Calculations with PBE, performed in Quantum ESPRESSO, are used to locate the pressure at which Mn2CoNi (Pmmm) has a maximum atomic spin moment of 2.13 μB, within 0.02 μB. Within this study, a crystal can be computed at 0, 4, 8 and 12 GPa only.

A first calculation at 0 GPa yields 2.46 μB.
Since the first run already used an extreme setting and its result came out too high, there was no choice about the direction of the next step. That step was 8 GPa, with a result of 2.24 μB.
A straight line through the previous two results meets the target at approximately 12.0 GPa. Running at the nearest available setting, 12 GPa, gives 2.14 μB.
That is close enough to the target of 2.13 μB, so the search stops after three runs.

The runs described above are gathered here in a single table, arranged in the order of their execution.

| pressure (GPa) | max. spin moment of an atom (μB) |
|---|---|
| 0 | 2.46 |
| 8 | 2.24 |
| 12 | 2.14 |